Among 11 crystals that contain gallium, one with an effective electron mass of 0.235 mₑ is sought, within 0.010 mₑ. The effective electron mass comes from LAK runs in VASP 6.6.1, one candidate after the other. Atomic positions and cells were first relaxed with PBE.

Each candidate's minimum direct gap is already known from earlier calculations, as listed below.

```
candidate          minimum direct gap (eV)
Al2Ga3Sb5 (I-4m2)                      0.9
Ga3InO6 (Cm)                           2.2
Al2GaAsN2 (P2_1)                       3.0
Y2Sc4GaN7 (R3m)                        1.5
Al2GaSbN2 (P2_1)                       1.6
YGaO3 (R-3c)                           4.8
Al2Ga3As5 (I-4m2)                      1.6
Ga7As2P5 (R3m)                         1.9
Sc2Ga2InN5 (R-3m)                      2.1
AlGaSnO5 (P2/m)                        3.0
Al2GaBN4 (Pm)                          4.5
```

In earlier results for crystals that contain gallium, minimum direct gap and effective electron mass mostly rise together. A candidate with a larger minimum direct gap is therefore expected to have a larger effective electron mass.

1. The search starts with Al2GaBN4, which gives 0.337 mₑ.
2. Since the value is too high, Al2GaAsN2 is tried next for its smaller minimum direct gap of 3.0 eV. It gives 0.229 mₑ.

This crystal meets the target of 0.235 mₑ, and the search ends after two runs.